Selecting from crystals of three elements by longitudinal speed of sound

Find which of 12 crystals of three elements has a longitudinal speed of sound within 0.20 km/s of 3.79 km/s. Each candidate is calculated in turn, using r2SCAN in VASP.

For reference, earlier calculations provide the mean nearest-neighbour distance of every candidate:

```json
[
  {"candidate": "K8Se3S (Pm-3m)", "mean nearest-neighbour distance (Å)": 3.2664},
  {"candidate": "Al6AsN5 (P31m)", "mean nearest-neighbour distance (Å)": 1.9363},
  {"candidate": "NbAlRu2 (Heusler)", "mean nearest-neighbour distance (Å)": 2.6654},
  {"candidate": "Al4GaCo5 (P4/mmm)", "mean nearest-neighbour distance (Å)": 2.4461},
  {"candidate": "SnPb3S4 (Cmmm)", "mean nearest-neighbour distance (Å)": 2.9522},
  {"candidate": "SiGeO4 (Cmmm)", "mean nearest-neighbour distance (Å)": 1.8039},
  {"candidate": "Mg3GaAs (Pm-3m)", "mean nearest-neighbour distance (Å)": 2.6860},
  {"candidate": "Y2HfB6 (R-3m)", "mean nearest-neighbour distance (Å)": 2.0970},
  {"candidate": "Ga4As3P (Pmm2)", "mean nearest-neighbour distance (Å)": 2.4092},
  {"candidate": "Ga4InAs5 (I-4)", "mean nearest-neighbour distance (Å)": 2.4725},
  {"candidate": "RuWO4 (P-42_1m)", "mean nearest-neighbour distance (Å)": 1.9340},
  {"candidate": "LaCdHg2 (Heusler)", "mean nearest-neighbour distance (Å)": 3.2005}
]
```

Earlier results for crystals of three elements show that those with a larger mean nearest-neighbour distance mostly have a lower longitudinal speed of sound. This guides the choice.

First, Al4GaCo5: 7.33 km/s.

Since the value exceeds the target, we choose a larger mean nearest-neighbour distance: LaCdHg2 (3.2005 Å), which gives 2.83 km/s.

The linear estimate for the mean nearest-neighbour distance is about 3.0396 Å. The nearest candidate left is SnPb3S4 (2.9522 Å), giving 3.84 km/s.

This is the crystal we were looking for, so the search ends here.